# Dependence of the density of Sr2TiPbO6 (P4/mmm) on pressure

The aim was to find the pressure for which the density of Sr2TiPbO6 (P4/mmm) equals 6.38 g/cm³ within 0.01 g/cm³. All runs used PBE in VASP. Calculations are available only at the following settings: 0, 1.5, 3 and 6 GPa.

An initial calculation at 1.5 GPa yields 6.32 g/cm³. It is known that pressure raises the density. As the value so far was too low, the search moved to 6 GPa, where the result was 6.51 g/cm³. A straight line through the last two runs reaches the target at about 2.9 GPa. The nearest available setting, 3 GPa, gives 6.38 g/cm³. This agrees with the target of 6.38 g/cm³ within the tolerance, and the search ends after three runs.